This example asks at which biaxial strain in the (0001) plane the mean nearest-neighbour distance of Li2TaNbO6 (R3) equals 1.932 Å, to within 0.001 Å. We answer it by calculations in Quantum ESPRESSO with PBEsol. Calculations are available only at the following settings: -1.6, -0.8, 0, +0.8 and +1.6 %.

Our starting point is 0 %, which gives 1.925 Å. The value so far is too low. Since stretching a crystal usually moves its atoms apart, the next setting should lie on the side this indicates, so we try +0.8 %. It gives 1.932 Å. This is within the tolerance of the target, so the search ends here.